The task is to determine the pressure at which the volume per atom of HgCdTe2 (P3m1) reaches 32.78 Å³, within 0.10 Å³. This is addressed by calculations with Stillinger-Weber in LAMMPS. Only the following settings can be evaluated: 0, 1, 2 and 4 GPa.

A first calculation at 2 GPa yields 32.38 Å³.

The value so far is too low. Since pressure lowers the volume per atom, the next run uses 1 GPa, which gives 33.08 Å³. The target of 32.78 Å³ lies between the results for the neighbouring settings 1 GPa and 2 GPa, but neither result is within the tolerance. The closest is 1 GPa, with 33.08 Å³. A straight line between the two results reaches the target at about 1.4 GPa.